We looked for the biaxial strain in the (0001) plane at which ZrTiN2 (P-6m2) has a density of 6.71 g/cm³, to within 0.01 g/cm³, using PBEsol in VASP. Only the settings -1.5, -0.75, 0, +0.75 and +1.5 % were available for the runs.

At 0 %, the first calculation gave 6.56 g/cm³. Because stretching a crystal usually lowers its density and the last result was too low, the next setting followed directly: -1.5 %. Its run gave 6.71 g/cm³. The value was within the tolerance, so we stopped after two runs.